### Searching point defects in crystals that contain nitrogen for one with the wanted substitution energy

To find a crystal with a substitution energy of −2.13 eV (within 0.20 eV) among 12 point defects in crystals that contain nitrogen, I ran PBEsol calculations in VASP 6.6.1, one candidate after another.

From earlier calculations, the change in volume per atom of each candidate is as follows:

| candidate | crystal structure | defect | change in volume (%) |
|---|---|---|---|
| In2SbN | P-4m2 | As-doped, cell of 32 atoms | 3.598 |
| GaIn2N3 | P6_3mc | O-doped, cell of 36 atoms | 0.514 |
| Ta2W3CN4 | P-6m2 | P-doped, cell of 40 atoms | 1.938 |
| Zr4C3N | R-3m | S-doped, cell of 32 atoms | 2.745 |
| Y2ScInN4 | R3m | Ti-doped, cell of 32 atoms | −1.827 |
| Ga4AsN3 | P-43m | Sn-doped, cell of 32 atoms | 1.791 |
| Sc3In2N5 | C2/m | O-doped, cell of 30 atoms | 0.019 |
| V2N3 | P-3m1 | Mo-doped, cell of 35 atoms | 0.999 |
| HfTi3C3N | R3m | W-doped, cell of 32 atoms | −0.050 |
| Zr2N | P4_2/mnm | Se-doped, cell of 24 atoms | 5.242 |
| Hf2SN2 | P6_3/mmc | As-doped, cell of 30 atoms | 1.049 |
| Zr3CN2 | P-3m1 | Sc-doped, cell of 24 atoms | −0.409 |

I chose candidates with one trend in mind: in earlier results for point defects in crystals that contain nitrogen, those with a larger change in volume per atom tend to have a higher substitution energy.

The search began with Se-doped Zr2N, giving 3.07 eV. Too high, so I moved to a crystal with a smaller change in volume per atom, namely O-doped GaIn2N3 (0.514 %), which gave −2.22 eV. This crystal fits the target, so no further candidates needed checking.